# Tuning the band gap of Al3SbP2 (I-4m2) by biaxial strain in the (001) plane

The aim was to find the biaxial strain in the (001) plane at which the band gap of Al3SbP2 (I-4m2) came to 0.95 eV, within 0.01 eV. The runs used PBEsol in VASP. Only a fixed set of settings was available for the simulations: -0.8, 0, +0.8 and +1.6 %.

At 0 %, the starting point, the result was 0.90 eV. The first value was too low. Without knowing which way to move, we ran a second calculation at +1.6 %, which gave 0.95 eV. The value was within the tolerance of the target, which ended the search after two runs.